This search targets a lattice parameter a of 6.625 Å, within 0.004 Å, for TlAuPd2 (P4_2/mmc). The variable is the pressure, and PBEsol calculations in GPAW 26.7.0 supply each value. Runs are available at 0, 2, 4 and 6 GPa and at no other settings.

Starting at 0 GPa, we find 6.687 Å. The search now has a value that is too high. Because pressure usually shortens the lattice parameters, it turns to 2 GPa, and this run produces 6.655 Å.

Drawing a straight line through the two latest results puts the target near 3.9 GPa. At 4 GPa, the closest setting on offer, the result is 6.626 Å. This is within the tolerance of the target value, so the search ends.